This section looks for a crystal among 11 crystals that contain oxygen whose minimum direct gap is 5.9 eV, within 0.1 eV. Candidates are calculated one after another with MVS in VASP 6.6.1. For the crystal structures, a prior relaxation with r2SCAN was used. Below, each candidate is shown with its mean atomic mass, which is available in advance.

```
candidate  structure  mean atomic mass (u)
HfSn3O8         C2/m                 55.22
Ca4Bi2O       I4/mmm                 84.90
SrBi2O6        P-31m                 66.84
Ag3PO4           R3c                 52.32
MgO        rock salt                 20.15
ZnAlNO        Pmc2_1                 30.59
GeSn3O8         C2/m                 46.40
Ag3AsO4          R3c                 57.82
Mg2SnO4         Imma                 33.05
ZnGeO3           R3c                 37.20
AlInO3           R3c                 37.96
```

Earlier results for crystals that contain oxygen show that those with a higher mean atomic mass mostly have a smaller minimum direct gap. This guides the choice of candidates. For AlInO3, the first candidate, the result is 3.6 eV. That is too low, so a crystal with a lower mean atomic mass comes next: MgO, with 20.15 u. It gives 6.0 eV. Here the search is complete. This is the crystal that matches 5.9 eV.